Which of 9 crystals that contain lithium reaches a formation energy of −2.358 eV/atom within 0.070 eV/atom? I address this with PBE calculations in ABINIT, one candidate after another.

The volume per atom of each candidate is known from earlier calculations and is listed in the table below.

| candidate | structure | volume per atom (Å³) |
|---|---|---|
| Li2AsPSe4 | P1 | 22.358 |
| Li2BiAsO6 | R3 | 11.568 |
| BaLiP | P-6m2 | 25.389 |
| LiHS | Pcca | 16.014 |
| Li2TaNbO6 | R3 | 10.838 |
| LiF | rock salt | 8.443 |
| KLi2AuO2 | I4mm | 14.919 |
| KLi6BiO6 | R-3m | 11.081 |
| LiHS | Pmc2_1 | 16.012 |

Earlier results for crystals that contain lithium show that those with a larger volume per atom mostly have a higher formation energy. I use this trend to guide the choice of the next candidate.

Li2TaNbO6 is calculated first and gives −2.631 eV/atom. Since the value is too low, the next candidate should have a larger volume per atom. I take Li2BiAsO6 (11.568 Å³), which yields −1.314 eV/atom. The value lies above the target, so I select KLi6BiO6, with a smaller volume per atom of 11.081 Å³. I find −1.667 eV/atom. I conclude the search after three runs without finding the wanted crystal. The search rule, together with the computed values, places the required volume per atom between 10.838 Å³ and 11.081 Å³, and none of the candidates not yet tried lies there. Of all results, the value for Li2TaNbO6, −2.631 eV/atom, came closest.